The objective was a uniaxial stress of 0.47 GPa (tolerance 0.05 GPa) for As2Se3S11 (P-1), adjusted through the strain along [001] under uniaxial stress. Runs were done in VASP 6.6.1 with PBE+D3(BJ). Runs were restricted to -1.6, -0.8, +0.8 and +1.6 %.

Run one was done at -0.8 % and gave -0.28 GPa. Because more stretching needs more tensile stress, and because the value so far was too low, the search continued with +1.6 %. This run gave 0.47 GPa. This satisfied the target value, 0.47 GPa, within the tolerance. The search was stopped after two runs.